ScTeCl (single layer): finding the strain along a shortest lattice vector under uniaxial stress that gives the wanted minimum direct gap

The minimum direct gap of ScTeCl (single layer) should come to 2.075 eV (tolerance 0.004 eV). The strain along a shortest lattice vector under uniaxial stress is varied, and each setting is calculated with LDA in GPAW. Geometries come from an earlier relaxation with r2SCAN. The available settings are -2, -1, 0, +1 and +2 %, and no others can be run.

At 0 % the result is 2.036 eV.

The value is below the target. To learn the direction, −1 % is tried next and gives 2.058 eV.

On a linear estimate the target lies at about −1.8 %. The closest setting that can be run is −2 %: 2.077 eV.

This meets the target of 2.075 eV. Search ends.